# On locating a prescribed Young's modulus among crystals of space group Pmm2 that contain oxygen

Among 9 crystals of space group Pmm2 that contain oxygen, a crystal is sought whose Young's modulus is 215.2 GPa, to within 6.0 GPa. For this purpose the Young's modulus is calculated candidate by candidate with PBEsol using GPAW. For each candidate, the formation energy has already been calculated. The values are given below.

\begin{tabular}{lr}
\hline
candidate & formation energy (eV/atom) \\
\hline
BaHf2PbO6 & -2.978 \\
SrTi2PbO6 & -2.796 \\
ZrHfTeO3 & -2.661 \\
BaZr2SnO6 & -2.941 \\
CaTi2PbO6 & -2.774 \\
RbYTeO & -1.776 \\
BaZr2PbO6 & -2.957 \\
NaYSO & -2.082 \\
YAgSO & -1.676 \\
\hline
\end{tabular}

Among crystals of space group Pmm2 that contain oxygen, earlier results indicate that the Young's modulus is mostly lower where the formation energy is higher. The candidates are selected with this in mind. As the first candidate, BaZr2SnO6 is taken. Its Young's modulus comes out as 166.4 GPa. A crystal with a lower formation energy is needed because the last value is too low. The choice falls on BaHf2PbO6 (formation energy -2.978 eV/atom), which gives 211.0 GPa. With this, the crystal that was sought has been found.